To find which of 11 crystals of 5 elements reaches an elastic constant C44 of 58.18 GPa within 6.00 GPa, candidates are calculated in turn with PET-OMAD-S in UPET 0.3.1. The mean nearest-neighbour distance of each candidate is already known from earlier calculations and is listed in the table below.

```
candidate      structure  mean nearest-neighbour distance (Å)
ZnCuAgGeS4           I-4                                 2.30
Zn8Hg2Te4SeS5        R3m                                 2.43
Ti8VAlC3N3          P3m1                                 2.18
ScAlGaInSe6           R3                                 2.58
Ti2WMoSe2S2         P3m1                                 2.45
CuAgHgSiSe4          I-4                                 2.40
ZnBeGeSnP4           I-4                                 2.25
ZnCd3Hg2Se5S        P3m1                                 2.57
YScAl2Ga4N8        I-4m2                                 1.95
TaV2WCN3            P3m1                                 2.10
Cd4Hg4TeSe4S3        R3m                                 2.59
```

In earlier results for crystals of 5 elements, candidates with a larger mean nearest-neighbour distance have mostly had a lower elastic constant C44. This is used here to narrow the choice.

The search starts with ZnCd3Hg2Se5S. Its calculated elastic constant C44 is 13.71 GPa.

The result lies below the target, so the next choice is Zn8Hg2Te4SeS5, with a smaller mean nearest-neighbour distance of 2.43 Å. This gives 19.86 GPa.

Since the last result is too low, ZnCuAgGeS4 is chosen next for its smaller mean nearest-neighbour distance of 2.30 Å. The calculation gives 37.21 GPa.

As the result falls short of the target, we turn to a crystal with a smaller mean nearest-neighbour distance, namely ZnBeGeSnP4 (2.25 Å), which yields 59.67 GPa.

After four runs, the target is reached: ZnBeGeSnP4 gives 59.67 GPa, close enough to 58.18 GPa.